Our task is to find, among 8 crystals that contain lead, a crystal with a Debye temperature of 155 K, within 2 K. Each candidate is calculated in turn with EAM, using LAMMPS 22 Jul 2025.

Before starting, we list the volume per atom of each candidate, which is known from earlier calculations.

```
candidate   structure  volume per atom (Å³)
AgPb           P4/nmm                  23.6
Al3Pb      Cu3Au type                  21.5
Cu3Pb            R-3m                  15.2
Cu2Pb          I4/mmm                  17.8
AlPb3      Cu3Au type                  27.4
Au3Pb      Cu3Au type                  20.1
Ag3Pb      Cu3Au type                  20.3
Al2Pb       CdI2 type                  22.7
```

Among crystals that contain lead, a larger volume per atom has mostly gone together with a lower Debye temperature in earlier results. We use this trend to decide which candidate to try next.

Our first choice is Cu3Pb, for which we obtain 217 K. This is too high, so a crystal with a larger volume per atom is chosen next: Al2Pb, with a volume per atom of 22.7 Å³. It gives 156 K. The result lies close enough to the target of 155 K, and this crystal is therefore the one sought.